### A search of films that contain chlorine for a specified ionisation energy

From 11 films that contain chlorine, a crystal is to be identified whose ionisation energy is 5.56 eV, within 0.10 eV. The ionisation energy is obtained one candidate at a time from PBE calculations in GPAW. Earlier calculations give the following values of band gap for the candidates.

```
candidate	crystal structure	film	band gap (eV)
CsCl(001)	–	11 Å, Cs at the surface	4.6
KClO4(001)	Pnma	3.7 Å	5.4
CsKPtBr3Cl3(11-20)	R3m	15.0 Å	1.6
BaCl2(010)	Pnma	7.1 Å	5.2
Ca2ClF3(111)	–	13 Å, Cl at the surface	5.5
ZnCl2(110)	I-42d	10.3 Å	3.6
Na4AgCl5(100)	Immm	6.0 Å	1.5
KCl(110)	rock salt	20.3 Å	4.4
YClO(100)	P4/nmm	9.8 Å	4.2
KNaCl2(11-20)	R-3m	8.5 Å	4.4
Sr3Cl2F4(111)	–	10 Å, Cl at the surface	5.4
```

The choice is guided by earlier results for films that contain chlorine: where the band gap is larger, the ionisation energy is mostly higher as well.

1. The search begins with ZnCl2(110). Its ionisation energy is calculated to be 7.71 eV.
2. The result lies above the target. The next choice is therefore Na4AgCl5(100), whose band gap of 1.5 eV is smaller. Its result is 5.02 eV.
3. The last two results, joined by a straight line, point to a band gap of about 1.9 eV. The nearest candidate left is CsKPtBr3Cl3(11-20) (1.6 eV), which gives 6.64 eV.

The search therefore ends without a match. On the evidence of the results so far and the rule that guided the search, the wanted crystal should have a band gap between 1.5 eV and 1.6 eV, yet none of the untried candidates falls within that interval. The closest value obtained was that of Na4AgCl5(100), at 5.02 eV.